Searching among crystals that contain nickel for a given transverse speed of sound

Here we search 12 crystals that contain nickel for a transverse speed of sound of 2.603 km/s, allowing 0.040 km/s either way. Every calculation is a PET-OMat-S run in UPET, made for one candidate before moving on.

From earlier calculations, the mean nearest-neighbour distance of each candidate is already known, as listed below.

| candidate | mean nearest-neighbour distance (Å) |
|---|---|
| Co2Ni3Pd2Pt (Pmm2) | 2.57 |
| Ni3Cu3Sn2 (Pmm2) | 2.59 |
| CoNi3RuSi10 (Imm2) | 2.34 |
| NiCu2Ag2PdSn2 (Pm) | 2.70 |
| Fe5Ni3Pt2 (P4/mmm) | 2.54 |
| NiAg2Ru (P4/mmm) | 2.69 |
| Co2NiPd (Pmm2) | 2.51 |
| AlNiPt (P3m1) | 2.49 |
| MnCo2Ni2 (R-3m) | 2.48 |
| Nb2Co3Ni (P6_3/mmc) | 2.50 |
| NiPdSn2 (P-3m1) | 2.65 |
| CoNiPd2 (Pmmm) | 2.64 |

Previous results for crystals that contain nickel suggest that a larger mean nearest-neighbour distance generally accompanies a lower transverse speed of sound. The choice of candidate is guided by this. The first candidate is Fe5Ni3Pt2, whose transverse speed of sound comes out at 2.916 km/s. To bring the value down, we move to Ni3Cu3Sn2, whose mean nearest-neighbour distance of 2.59 Å is larger. Its result is 2.167 km/s. From a linear estimate, a mean nearest-neighbour distance of about 2.56 Å should hit the target. Of the remaining crystals, Co2Ni3Pd2Pt is closest at 2.57 Å, and its result is 2.708 km/s. The search closes without a result. Both the rule used to choose candidates and the values computed so far point to a mean nearest-neighbour distance in the interval from 2.57 Å to 2.59 Å, and no candidate left untested lies in it. Of the crystals examined, Co2Ni3Pd2Pt came closest, at 2.708 km/s.